### Selecting from films that contain cadmium by ionisation energy

We seek, among 12 films that contain cadmium, one with an ionisation energy of 4.296 eV (tolerance 0.080 eV). Candidates are calculated one by one with PBEsol in the unnamed plane-wave code. The following table lists the band gap for each candidate, taken from earlier calculations.

```
candidate          crystal structure                   film  band gap (eV)
Zn2Cd2HgS5(11-20)                R3m                  6.0 Å            1.9
CdTiO3(10-11)                    R-3                 13.0 Å            2.8
Mg2Cd3Te3Se2(010)                 Cm                  6.7 Å            1.8
Mg2Zn2CdS5(11-20)                R3m                  3.9 Å            2.6
Cd2Ge2As3N(110)                    –  8 Å, N at the surface            0.5
CsCd4As3(11-20)                 R-3m                  9.0 Å            0.2
Be3CdSeS3(11-20)                 R3m                  9.0 Å            1.7
ZnCd2HgO4(11-20)                P3m1                  6.9 Å            0.8
ZnCdSe2(11-20)                  P3m1                 10.3 Å            1.6
SrCdSnH2(11-20)                 P3m1                 11.9 Å            0.3
ZnCd2Hg2S5(010)                   Cm                  4.1 Å            1.8
Cd4As2S(11-20)                  P3m1                  8.9 Å            0.9
```

In earlier results for films that contain cadmium, the band gap and ionisation energy mostly rise together, a larger band gap going with a higher ionisation energy. This shapes the choice. Starting with Cd4As2S(11-20), the calculated ionisation energy is 5.137 eV. Too high. We therefore take CsCd4As3(11-20), whose band gap is smaller (0.2 eV), and obtain 3.985 eV. A straight line through the last two results puts the target at a band gap of about 0.4 eV. Of those left, Cd2Ge2As3N(110) is nearest (0.5 eV) and gives 4.967 eV. From the last two results, a straight line places the target at about 0.3 eV in band gap. We take SrCdSnH2(11-20) (0.3 eV) and obtain 4.266 eV. That matches the target within the tolerance, and the search is complete after four runs.